# Matching a set mean nearest-neighbour distance within crystals of two elements

Question: which of 13 crystals of two elements has a mean nearest-neighbour distance of 2.5847 Å, within 0.0400 Å? We calculate the mean nearest-neighbour distance with PBEsol in VASP 6.6.1, one candidate at a time. Each candidate with its mean atomic mass, which we already have:

| candidate | structure | mean atomic mass (u) |
|---|---|---|
| MgAu3 | Cu3Au type | 154 |
| WB2 | P6/mmm | 68 |
| Ni3C | R-3c | 47 |
| GeB4 | R-3m | 23 |
| Ni4B3 | Pnma | 38 |
| AgIr | R-3m | 150 |
| CaSi2 | CdI2 type | 32 |
| TiAl2 | I4_1/amd | 34 |
| Rh3W | P6_3/mmc | 123 |
| CdAg3 | Pnnm | 109 |
| TiC | WC type | 30 |
| AlCu7 | R-3m | 59 |
| RuSi2 | I4/mmm | 52 |

In earlier results for crystals of two elements, mean atomic mass and mean nearest-neighbour distance mostly rise together: a higher mean atomic mass, a larger mean nearest-neighbour distance. That tells us where to look. The first run, for TiAl2, gives 2.7151 Å. Too high. So next a crystal with a lower mean atomic mass: GeB4, whose mean atomic mass is 23 u. It gives 1.8550 Å. Linear estimate from the last two results: a mean atomic mass of about 32 u. The closest remaining candidate is CaSi2 (32 u). Result: 2.5891 Å. This crystal meets the condition, and the search ends here.